### Effect of strain along [0001] under uniaxial stress on the mean nearest-neighbour distance of In2SbP (R3m)

The question is which strain along [0001] under uniaxial stress brings the mean nearest-neighbour distance of In2SbP (R3m) to 2.6277 Å, within 0.0010 Å. It is answered with r2SCAN in VASP 6.6.1. The data set covers -1.5, -0.75, 0, +0.75 and +1.5 % and no other settings.

First run: at +1.5 %, 2.6430 Å.

The last value was too high. It is known that stretching a crystal usually moves its atoms apart. The next run therefore uses +0.75 %, and the result is 2.6378 Å.

A straight line through the last two runs reaches the target at about -0.71 %. The nearest available setting is -0.75 %. It gives 2.6281 Å.

The result is within the tolerance, so no further run is needed.